Finding the share of S replaced by Se at which KNaH2S2 (Pm) reaches a chosen band gap

The task is to find the share of S replaced by Se at which KNaH2S2 (Pm) has a band gap of 2.272 eV, to within 0.030 eV, using calculations with PBE in the unnamed plane-wave code. The calculations in this exercise can only be run at the following settings: 0, 25, 50 and 100 %.

At 0 %, where we start, the calculation gives 2.864 eV. Since the first run already sat at an end of the range and came out too high, the search can only move the other way. 25 % gives 2.764 eV.

The last step went in the right direction but not far enough, so we go on to 50 %, which gives 2.539 eV. A linear estimate from the last two runs puts the target at roughly 80 %. The nearest setting available is 100 %, which gives 2.281 eV. This lies within the tolerance of the target, so the search ends here.